The task is to find the strain along [001] under uniaxial stress at which Fe3Mo3Sn2 (Amm2) has a uniaxial stress of −1.29 GPa. A result within 0.20 GPa counts. We use MACE-MPA-0 in MACE. We can only run the calculation at a fixed set of settings. These are -2.4, -1.2, +1.2 and +2.4 %.

We start at +2.4 %. The result is 2.20 GPa.
So far the value is too high. Since more stretching needs more tensile stress, the search moves to −1.2 %. That run gives −0.89 GPa.
Right direction, too small a step. We continue to −2.4 %. There the value is −1.32 GPa.
The result lies within the tolerance. The search is over after three runs.
If we interpolate between runs, the exact value of −1.29 GPa falls at about −2.32 %.